# Finding the share of Fe replaced by Mg at which FeO (rock salt) reaches a target volume per atom

Using r2SCAN in VASP, we search for the share of Fe replaced by Mg at which the volume per atom of FeO (rock salt) equals 9.42 Å³ within 0.02 Å³. The settings you can choose from are 0, 25, 50, 75 and 100 %, and nothing in between can be run.

The first run, at 50 %, gives 9.55 Å³. The value lies above the target, and one run alone does not show the direction. So we also calculate at 0 % and get 9.71 Å³. A straight line through the last two runs reaches the target at about 91 %. The nearest available setting is 100 %, which gives 9.23 Å³. Since the results at 50 % and 100 % bracket the target, we try 75 %, which lies between them, and get 9.41 Å³. This is within the tolerance, so the search ends here.